Which of 10 crystals that contain arsenic has an effective hole mass of 0.324 mₑ, within 0.050 mₑ? To find out, the effective hole mass is calculated with PBEsol in Quantum ESPRESSO for one candidate at a time. The structures used here are those obtained from a preceding relaxation with PBE. Each candidate has a band gap known from earlier calculations. These values appear in the following table.

| candidate | structure | band gap (eV) |
|---|---|---|
| B3SbAsP | P3m1 | 0.5 |
| K4Ag2SbAs | Amm2 | 1.1 |
| Al4SbAs3 | Amm2 | 0.7 |
| Al3SbAsP | P3m1 | 0.5 |
| Al6Sb3As2P | Cm | 0.3 |
| NbSb2AsO10 | Amm2 | 1.2 |
| Al6Sb3AsP2 | Cm | 0.3 |
| Al3As2P | P3m1 | 1.3 |
| Al4SbAs3 | R3m | 0.5 |
| Ga3As2P | P3m1 | 0.5 |

For crystals that contain arsenic, earlier results link a larger band gap to a larger effective hole mass in most cases. The choice of the next candidate follows this rule.

1. For Ga3As2P, the first candidate, the calculation gives 0.079 mₑ.
2. Being too low, the value points to a larger band gap. Accordingly, Al4SbAs3 (Amm2) (0.7 eV) is calculated next, giving 0.202 mₑ.
3. Since the value falls short of the target, the search moves to NbSb2AsO10, whose band gap of 1.2 eV is larger. Its result is 1.855 mₑ.
4. The result lies above the target. The next candidate therefore has a smaller band gap, namely K4Ag2SbAs at 1.1 eV, and gives 1.418 mₑ.

No further candidate remains whose band gap lies between 0.7 eV and 1.1 eV, the range in which the results so far and the rule of the search locate a crystal with 0.324 mₑ. The best approach to it was made by Al4SbAs3 (Amm2), at 0.202 mₑ, and the search is concluded.